The question is which of 11 crystals that contain indium has a band gap of 0.7 eV, within 0.1 eV. The band gap is calculated with RPBE in SIESTA 5.4.2, one candidate after the other. The structures used here come from an earlier relaxation with PBEsol.

The table lists the mean atomic mass of each candidate. These values are already known.

```
candidate	mean atomic mass (u)
Y2ScAlIn4N8 (P3m1)	51.3
Sc5In2N7 (I4/mmm)	39.5
In2AuSb3 (Cm)	132.0
AlIn2As3 (Imm2)	80.2
ScInN2 (Pna2_1)	46.9
InSb (rock salt)	118.3
LiLaIn6 (P4/mmm)	104.3
AlIn5AsP5 (P3m1)	69.2
InAg2 (R-3m)	110.2
Li3In2 (R-3m)	50.1
Ga2InBN4 (Cm)	40.1
```

The choice follows a trend seen in earlier results for crystals that contain indium. When the mean atomic mass is higher, the band gap is mostly smaller. First candidate: Y2ScAlIn4N8. Result: 1.1 eV. Too high. We pick a candidate with a higher mean atomic mass, AlIn5AsP5 (69.2 u). The result is 0.8 eV. This crystal meets the target of 0.7 eV. The search ends here.